Our target is a minimum direct gap of 2.38 eV for ZnBeO2 (P3m1), within 0.01 eV, and the setting to vary is the thickness of a film with (11-20) faces. Each run is a PBE calculation in VASP 6.6.1. The calculations can only be run at a fixed set of settings, however: 4.5, 5.9, 7.4 and 8.9 Å.

Starting at 4.5 Å, we obtain 2.66 eV.

The search began at an extreme setting, and the result came out too high. That leaves settings on one side only. Trying 5.9 Å next gives 2.54 eV.

The last step went the right way but not far enough, so the next run is at 7.4 Å, further on. It gives 2.44 eV.

That moved in the right direction but fell short, so we go further, to 8.9 Å, and get 2.38 eV.

That is within the tolerance, so the search stops here.

The table below lists every calculation described above, in the order in which it was carried out.

| thickness (Å) | minimum direct gap (eV) |
|---|---|
| 4.5 | 2.66 |
| 5.9 | 2.54 |
| 7.4 | 2.44 |
| 8.9 | 2.38 |